Here is how I searched 10 crystals that contain chlorine for a minimum direct gap of 5.459 eV, within 0.200 eV. The runs used PBE in GPAW 26.7.0, one candidate at a time. All crystal structures come from an earlier relaxation with PBEsol. The mean atomic mass is already known for every candidate. Here it is:

| candidate | structure | mean atomic mass (u) |
|---|---|---|
| NaLiCl2 | R-3m | 25 |
| Cs2Sn2I3Cl3 | P-4m2 | 99 |
| Cs2SnPbBr5Cl | Amm2 | 103 |
| Cs2Pb2I3Cl3 | P-4m2 | 117 |
| Na3YCl6 | R-3 | 37 |
| Ba2MgI2Cl4 | I4/mmm | 77 |
| CuCl | zinc blende | 49 |
| Rb2CdPbCl6 | P4/mmm | 70 |
| Y2Cl3F3 | P-6m2 | 43 |
| K5Br2Cl3 | Immm | 46 |

Earlier results help here. For crystals that contain chlorine, those with a higher mean atomic mass mostly show a smaller minimum direct gap. So the mean atomic mass guides the search.

The first candidate was Y2Cl3F3. Its minimum direct gap came out at 4.220 eV. The value was too low, so the next candidate needed a lower mean atomic mass. NaLiCl2 has 25 u. Its result was 5.661 eV. Drawing a straight line through the last two points gives a mean atomic mass of roughly 28 u. Na3YCl6, at 37 u, is the nearest one left. It gave 5.352 eV. This one fits, so I stopped here.